## A crystal with the chosen band gap among crystals that contain arsenic

The question is which of 9 crystals that contain arsenic has a band gap of 0.479 eV, within 0.050 eV. The band gap is calculated for one candidate at a time with LDA in FLEUR. Structural relaxation was done beforehand with PBEsol.

The candidates and their known mean atomic masses are:

| candidate | mean atomic mass (u) |
|---|---|
| Al2AsP (R3m) | 40 |
| Mg4As2S (P-6m2) | 40 |
| In3As2N (Imm2) | 85 |
| LiBeAs (P4/nmm) | 30 |
| GaIn2AsP2 (P3m1) | 73 |
| TiCoAs (half-Heusler) | 61 |
| PrAs (rock salt) | 108 |
| CsNa2As (Heusler) | 63 |
| GaInAs2 (P3m1) | 84 |

Earlier results for crystals that contain arsenic show that those with a higher mean atomic mass mostly have a smaller band gap. This guides the choice of the next candidate.

The calculation for PrAs, the first candidate, gives 0.000 eV. Below target. The next choice is In3As2N, with a lower mean atomic mass of 85 u, giving 0.000 eV. That is too low, so the next candidate should have a lower mean atomic mass: CsNa2As, with 63 u. It gives 0.461 eV. So this is the crystal that fits the target of 0.479 eV. The search ends after three runs.